This section looks for a crystal among 11 crystals of three elements whose basal-plane lattice thermal conductivity at 300 K is 20.21 W/(m K), give or take 0.70 W/(m K). Candidates are calculated one by one with PET-MAD-S 1.6 in UPET.

From earlier calculations, we have the following values of transverse speed of sound for the candidates.

| candidate | structure | transverse speed of sound (km/s) |
|---|---|---|
| MgHg4S5 | I-4m2 | 1.45 |
| NaMgAs | P4/nmm | 2.87 |
| ScAlN2 | P-4m2 | 4.51 |
| CaHgF4 | P4/nmm | 2.20 |
| ZnSiN2 | R-3m | 4.43 |
| MgHgSe2 | P-4m2 | 1.66 |
| ZnGeN2 | R-3m | 3.76 |
| Ge2SnN4 | R3m | 4.33 |
| Al2HgTe4 | I-4 | 1.79 |
| ScAlP2 | P3m1 | 2.68 |
| AlGa2N3 | P-3m1 | 5.07 |

Among crystals of three elements, earlier results indicate that the transverse speed of sound and the basal-plane lattice thermal conductivity at 300 K tend to rise together. This is used to guide the choice.

The first candidate is ScAlP2, with a basal-plane lattice thermal conductivity at 300 K of 15.21 W/(m K). The last result is too low, which points to a crystal with a higher transverse speed of sound. For NaMgAs, with 2.87 km/s, we get 2.76 W/(m K). This moves away from the target despite the rule of thumb, a reminder that the transverse speed of sound is only a rough guide. We continue with NaMgAs set aside. With the result below the target, we try ZnGeN2, whose transverse speed of sound of 3.76 km/s is higher. Its result is 6.54 W/(m K). Too low, so a higher transverse speed of sound is called for. The next choice is Ge2SnN4, at 4.33 km/s, and it yields 20.15 W/(m K). So this crystal is the one sought, found in four runs.